The aim here is to find the biaxial strain in its plane that gives Hg6TeSe2S3 (single layer) a band gap of 0.43 eV, within 0.01 eV. I ran the calculations with SCAN in VASP 6.6.1. The geometries were relaxed with r2SCAN in a separate step before I ran these calculations. Runs can be done at 0, +0.8, +1.6 and +2.4 % and at no other setting.

The search began at +1.6 %, with a result of 0.50 eV. The value is too high, and one run alone does not show the direction. A second run at +0.8 % gave 0.47 eV. A straight line through the last two runs reaches the target at about -0.27 %. The nearest setting available is 0 %, and it gave 0.43 eV. Since this lies within the tolerance, no further runs were needed. The search took three runs in total.

Here is the complete list of runs, in the sequence in which I made them:

```
strain (%),band gap (eV)
1.6,0.50
0.8,0.47
0,0.43
```